Searching among crystals of space group P4/mmm for a given maximum zone-centre phonon frequency without LO shift

Our task is to find, among 10 crystals of space group P4/mmm, a crystal whose maximum zone-centre phonon frequency without LO shift equals 940 cm⁻¹ within 20 cm⁻¹. Calculations with SevenNet-0 in SevenNet are carried out for one candidate at a time.

We have at our disposal the mean atomic mass of each candidate, listed in the table below.

| candidate | mean atomic mass (u) |
|---|---|
| BaSr2Nb3O9 | 49.02 |
| BaTiAl2O6 | 33.52 |
| Tl2BrF | 126.92 |
| Pr2VCrO6 | 48.08 |
| Cs2SnPbF6 | 70.57 |
| TaNbCo6 | 78.43 |
| TaAlRu2 | 102.52 |
| TaCo2Ir | 122.76 |
| CaZr2PbO6 | 52.57 |
| Sr2TiPbO6 | 52.63 |

For crystals of space group P4/mmm, earlier results indicate that the maximum zone-centre phonon frequency without LO shift is mostly lower where the mean atomic mass is higher. The choice of candidate is guided accordingly.

The first calculation, for CaZr2PbO6, yields a maximum zone-centre phonon frequency without LO shift of 779 cm⁻¹. The value lies below the target, which points to a crystal with a lower mean atomic mass. For BaTiAl2O6, with 33.52 u, the result is 937 cm⁻¹. The value is within the tolerance of the target, and this crystal is the one sought.